Which of 11 crystals of space group P2_1 has a minimum optical phonon frequency of 93.14 cm⁻¹, within 3.00 cm⁻¹? We calculated the minimum optical phonon frequency with PET-OMat-S in UPET 0.3.1, one candidate at a time.

Values of the bulk modulus from earlier calculations are collected for all candidates in the following table.

<table>
<tr><th>candidate</th><th>bulk modulus (GPa)</th></tr>
<tr><td>Pd2Sb2PCl</td><td>74.9</td></tr>
<tr><td>CrWO6</td><td>80.5</td></tr>
<tr><td>Re2SiGe</td><td>214.9</td></tr>
<tr><td>Pd2Sb2PBr</td><td>81.3</td></tr>
<tr><td>Mn2SiGe</td><td>110.5</td></tr>
<tr><td>Pd2Sb2PI</td><td>78.2</td></tr>
<tr><td>IrRuSiGe</td><td>145.7</td></tr>
<tr><td>PdRuSi2</td><td>196.4</td></tr>
<tr><td>Ni2TeCS2</td><td>76.0</td></tr>
<tr><td>Na5YSe2S2</td><td>21.6</td></tr>
<tr><td>PdMoSi2</td><td>165.2</td></tr>
</table>

Earlier results establish a tendency within crystals of space group P2_1: those with a higher bulk modulus mostly have a higher minimum optical phonon frequency. The candidates were chosen with this in mind.

The search started with Ni2TeCS2, whose minimum optical phonon frequency comes out as 49.30 cm⁻¹.

With the value below the target, the search moved to IrRuSiGe, a crystal with a higher bulk modulus (145.7 GPa), which gives 92.42 cm⁻¹.

With the tolerance met, this crystal is identified as the one sought.